Crystals that contain silicon with a desired formation energy

The target is a formation energy of 0.2787 eV/atom within 0.0600 eV/atom. Candidates are 8 crystals that contain silicon, calculated successively with PBE+D3(BJ) in CP2K 2026.2.

Earlier calculations give the mean nearest-neighbour distance of each candidate:

| candidate | structure | mean nearest-neighbour distance (Å) |
|---|---|---|
| CdCu2SiSe4 | I-4 | 2.389 |
| Si3GeC2 | P3m1 | 1.971 |
| ZnSiN2 | Pna2_1 | 1.817 |
| SiSn | P-6m2 | 2.487 |
| SiGe4Pb3 | P3m1 | 2.596 |
| Si5SnC6 | P31m | 1.902 |
| MgSiN2 | I-42d | 1.840 |
| ZnSiO3 | C2/m | 1.770 |

Guided by earlier results, in which crystals that contain silicon with a larger mean nearest-neighbour distance mostly show a higher formation energy, the search proceeds accordingly. For Si3GeC2, the first candidate, the formation energy is 0.1940 eV/atom. To raise the result, the next candidate has a larger mean nearest-neighbour distance: CdCu2SiSe4 at 2.389 Å, yielding −0.3090 eV/atom. CdCu2SiSe4 departs from the expected trend, moving away from the target. Factors beyond the mean nearest-neighbour distance matter, and the search continues. Since the value lies below the target, we turn to SiGe4Pb3, whose mean nearest-neighbour distance is larger at 2.596 Å. It gives 0.3068 eV/atom. The search stops here: this is the crystal sought.